Which of the films with (11-20) faces has the electron affinity we want?

Using PBE in GPAW 26.7.0, I calculate the electron affinity of 15 films with (11-20) faces one by one until one comes to 4.53 eV, within 0.10 eV. From earlier calculations I already know the band gap of every candidate:

```
candidate          crystal structure             film  band gap (eV)
ZnSiN2(11-20)                    R3m            4.6 Å            1.0
RbYS2(11-20)                    R-3m            8.2 Å            2.5
BN(11-20)                   wurtzite           10.2 Å            4.0
MgZnCdO3(11-20)                 P3m1            8.4 Å            1.1
SiGe2Sn(11-20)                   R3m  4.2 Å, H-capped            1.8
MgTe(11-20)                 wurtzite            9.2 Å            2.7
Bi(11-20)                       R-3m            6.9 Å            0.2
AlGa2Sb2As(11-20)               P3m1            6.5 Å            0.2
LiGaSe2(11-20)                   R3m            6.1 Å            1.5
MgZnO2(11-20)                   P3m1            6.6 Å            2.2
MnZnTeO(11-20)                  P3m1            7.8 Å            0.7
InCuSeS(11-20)                   R3m            4.0 Å            1.4
CaClF(11-20)                P6_3/mmc            5.9 Å            4.8
SnPb2SeS2(11-20)                P3m1            8.5 Å            1.1
AlInSbN(11-20)                   R3m            3.9 Å            1.4
```

To pick candidates, I rely on what earlier results show for films with (11-20) faces: those with a larger band gap mostly have a smaller electron affinity.

Starting with AlGa2Sb2As(11-20), I find 4.64 eV. I need a lower value, so I go to a crystal with a larger band gap. For ZnSiN2(11-20), with 1.0 eV, I get 4.51 eV. With this result I have found the crystal I was looking for.